We want the volume per atom of Si4GeC3 (P-43m) to be 12.854 Å³, within 0.009 Å³. The question is which strain along [111] under uniaxial stress gives this. Calculations with SevenNet-l3i5 in SevenNet 0.13.0 answer it. The allowed settings are -0.5, 0, +0.5 and +1 %. We cannot run a calculation at any other setting.

At -0.5 %, the first calculation gives 12.829 Å³.

We have a value that is too low. It is known that stretching a crystal usually gives it more volume. This points to +0.5 % as the next setting. That run gives 12.921 Å³.

A linear estimate from the last two runs gives about -0.23 %. The nearest available setting is 0 %. There we get 12.875 Å³.

Compare the neighbouring settings -0.5 % and 0 %. One result lies above 12.854 Å³ and one below. Neither is within the tolerance, so no setting fits. The nearer result belongs to 0 %: 12.875 Å³. A straight line between them meets the target at about -0.23 %.

The table below lists all runs described above, in the order in which they were made.

```
strain (%)  volume per atom (Å³)
-0.5                      12.829
0.5                       12.921
0                         12.875
```